# Crystals that contain aluminium screened for a given band gap

This search went through 14 crystals that contain aluminium to find one with a band gap of 1.76 eV, within 0.20 eV, with the band gap obtained for each candidate in turn from r2SCAN calculations in VASP. We started from the mean nearest-neighbour distance of the candidates, which earlier calculations had already provided, as given below.

| candidate | mean nearest-neighbour distance (Å) |
|---|---|
| Al3Ga4Sb3N4 (Cm) | 2.0979 |
| Al4PN3 (R3m) | 1.9399 |
| Al7CuRu8 (I4/mmm) | 2.5673 |
| Al6Sb3AsP2 (Cm) | 2.4622 |
| AlAuO2 (P6_3/mmc) | 1.9689 |
| ZrAl2PbO6 (R32) | 1.9724 |
| AlGa2BSb4 (Cm) | 2.4802 |
| TiAl6Ru3 (Amm2) | 2.5671 |
| AlIn5As4P2 (Pmm2) | 2.5362 |
| Nb12Al2GaSn (Fm-3) | 2.6354 |
| CaTiAl2O6 (R32) | 1.8907 |
| AlBN2 (Pmc2_1) | 1.6589 |
| La2YAl3O9 (Cmmm) | 2.0216 |
| La2Y2Al2O9 (P3m1) | 2.1411 |

The choice of the next candidate followed earlier results for crystals that contain aluminium, in which a larger mean nearest-neighbour distance was mostly accompanied by a smaller band gap.

The search began with Al3Ga4Sb3N4. Its band gap was calculated as 0.00 eV. That was too low, so a crystal with a smaller mean nearest-neighbour distance came next: CaTiAl2O6, whose mean nearest-neighbour distance was 1.8907 Å. It gave 2.49 eV. Drawing a straight line through the last two results gave a mean nearest-neighbour distance of about 1.9514 Å for the target. We chose Al4PN3, whose mean nearest-neighbour distance of 1.9399 Å was nearest among those left, and obtained 0.00 eV. No crystal was found. The guiding rule, together with the values obtained so far, narrowed the expected mean nearest-neighbour distance to the range from 1.8907 Å to 1.9399 Å, yet no candidate left untried lay within it. The nearest value came from CaTiAl2O6, which gave 2.49 eV.